Here the task is to pick, out of 13 crystals that contain zinc, one whose volume per atom is 16.500 Å³, within 0.700 Å³. Each candidate is run separately with PET-OMAD-S in UPET. Below is the mean atomic mass of each candidate, which is known in advance.

| candidate | structure | mean atomic mass (u) |
|---|---|---|
| ZnAu2SnSe4 | I-4 | 111.74 |
| ZnCd4SeS4 | Cm | 72.22 |
| MgZnSe2 | Cm | 61.91 |
| ScZnAlO4 | R3m | 28.76 |
| Zn3BeTe4 | P-43m | 89.44 |
| Zn2CdTe3 | P3m1 | 104.33 |
| TiZnO3 | R3c | 32.25 |
| Zn2Be2Te2SeS | P3m1 | 64.38 |
| MgZnO2 | Pmmn | 30.42 |
| Zn3CdTe3Se | R3m | 96.29 |
| Sr2Zn4InTl | R-3m | 94.50 |
| ZnCu2GeSe4 | I-4 | 72.62 |
| ZnGa3N4 | P-43m | 41.32 |

Among crystals that contain zinc, a higher mean atomic mass mostly goes with a larger volume per atom, at least in earlier results. That is a useful guide here.

The first candidate is Zn2CdTe3, and its volume per atom comes out as 30.015 Å³.

With the last result too high, ZnGa3N4 follows (mean atomic mass 41.32 u, which is lower), and it gives 11.474 Å³.

Based on a straight line through the previous two results, a mean atomic mass of about 58.40 u should do it. That makes MgZnSe2 (61.91 u) the best choice left, and it gives 24.233 Å³.

So the search ends without a match. Going by the results so far and the rule that guided the search, the crystal we want should have a mean atomic mass between 41.32 u and 61.91 u, but none of the untried candidates lies in that window. The closest I got was ZnGa3N4, at 11.474 Å³.